Calculations with PBEsol in Quantum ESPRESSO were used to locate the biaxial strain in the (001) plane at which the elastic constant C44 of SiO2 (rutile) came to 223.81 GPa, within 1.00 GPa. Only the settings 0, +0.8, +1.6 and +2.4 % were available for the calculations.

The search began at 0 %, which gave 239.49 GPa. An extreme setting was used first, and its result was too high. This left settings on one side only. Of these, +1.6 % was calculated next, with a result of 223.40 GPa. This met the target of 223.81 GPa within the tolerance, completing the search after two runs. Interpolating between the runs gave about +1.559 % as the setting for exactly 223.81 GPa.